Using SIESTA at the PBEsol level, we search for the pressure that brings the lattice parameter a of TiRu (CsCl type) to 3.0267 Å within 0.0020 Å. Runs are available at 0, 3, 6 and 9 GPa and at no intermediate values.

The first run, at 0 GPa, gives 3.0522 Å. At this stage the result is too high. It is known that pressure usually shortens the lattice parameters. The search therefore moves to 3 GPa, which yields 3.0396 Å. A straight line through the last two runs reaches the target near 6.1 GPa. The nearest available setting, 6 GPa, gives 3.0275 Å. This lies within the tolerance of the target, so the search ends after three runs.